The question is which biaxial strain in the (0001) plane brings the Fermi velocity of Ru (hcp) to 8.58 ×10⁵ m/s, within 0.03 ×10⁵ m/s. Calculations with sX-LDA in VASP 6.6.1 answer it. The geometries are r2SCAN-relaxed. The available settings are -1.6, -0.8, 0, +0.8 and +1.6 %. No others can be run.

First setting: 0 %. Result: 8.86 ×10⁵ m/s.

That is too high. The direction is not yet clear, so a second run follows at +0.8 %. It gives 8.76 ×10⁵ m/s.

A straight line through the last two results points to roughly +2.24 %. The next run uses +1.6 %, the nearest setting. It yields 8.59 ×10⁵ m/s.

The result lies within the tolerance. No further runs are needed.